**Finding the biaxial strain in the (001) plane that gives KLaMg2O4 (P4/mmm) a chosen volume per atom**

Let us ask at what biaxial strain in the (001) plane the volume per atom of KLaMg2O4 (P4/mmm) equals 15.4 Å³, allowing a tolerance of 0.1 Å³. The answer comes from calculations with PET-OMat-S, made in UPET 0.3.1. We are restricted to the settings -3, -1.5, 0, +1.5 and +3 %, since these are the only ones for which calculations can be run.

At 0 %, the starting point, the result is 15.0 Å³.

The value so far is too low. Since stretching a crystal usually gives it more volume, the next setting lies on the side that corrects this, and it is +1.5 %. It gives 15.4 Å³. That is within the tolerance, and the search stops here.